The strain along [11-20] under uniaxial stress at which the volume per atom of ZnCd2Cl6 (P-3m1) equals 23.69 Å³ within 0.02 Å³ is sought. Calculations are carried out with r2SCAN+D3(BJ) in VASP. The available settings are limited to 0, +1.5, +3 and +4.5 %, and no runs are possible at other values.

At 0 %, a value of 23.37 Å³ is obtained in the first run.

Because stretching a crystal usually gives it more volume and the current value is too low, +1.5 % is chosen for the next run. It yields 23.49 Å³.

From a linear estimate based on the last two results, the target is expected near +4.0 %. The closest setting that can be used is +4.5 %, where 23.70 Å³ is obtained.

This result is accepted as within the tolerance, and the search is concluded.